The question is this. At which strain along [100] under uniaxial stress does the density of PdBrCl (Cc) reach 4.859 g/cm³, within 0.005 g/cm³? We answer it with calculations using rev-vdW-DF2 in VASP. The available settings are limited to -2, -1, 0, +1 and +2 %. Other settings cannot be computed.

A first calculation at −2 % gives 4.937 g/cm³. Here the result is too high. Since stretching a crystal usually lowers its density, we can tell where to look rather than guess. The next run uses 0 %, and it yields 4.885 g/cm³. Drawing a straight line through the last two results, we expect the target near +1.0 %. We run at +1 %, the closest setting available, and obtain 4.858 g/cm³. The run at +1 % gives 4.858 g/cm³, which is close enough to 4.859 g/cm³. The search ends after three runs.